Among 9 crystals that contain aluminium, we seek a crystal whose maximum zone-centre phonon frequency without LO shift equals 286.1 cm⁻¹ to within 20.0 cm⁻¹. Candidates are calculated one after the other with PET-OMat-S, using UPET. Earlier calculations provide the volume per atom for all candidates. These values are collected below.

| candidate | structure | volume per atom (Å³) |
|---|---|---|
| Al3PN2 | I-4m2 | 13.4 |
| Sc3AlN4 | C2/m | 10.8 |
| InAlSb2 | P3m1 | 33.3 |
| HfTiTaAl9 | Fmm2 | 16.3 |
| GaAlP2 | P-4m2 | 20.9 |
| TaAlGa2 | I-4m2 | 16.0 |
| AlNiAg2 | F-43m | 15.1 |
| AlB4P4N | R3m | 11.7 |
| ScAlGaN3 | I4mm | 10.0 |

For crystals that contain aluminium, previous calculations indicate that the maximum zone-centre phonon frequency without LO shift is mostly lower where the volume per atom is larger. The candidates are selected on this basis.

Starting with Sc3AlN4, one obtains 656.9 cm⁻¹.

Being above the target, the result points to a crystal with a larger volume per atom. For GaAlP2, with 20.9 Å³, the calculation gives 424.2 cm⁻¹.

Since the value is too high, the search moves to a larger volume per atom and takes InAlSb2 (33.3 Å³), which yields 289.5 cm⁻¹.

With this result the search among the crystals is complete, after three runs.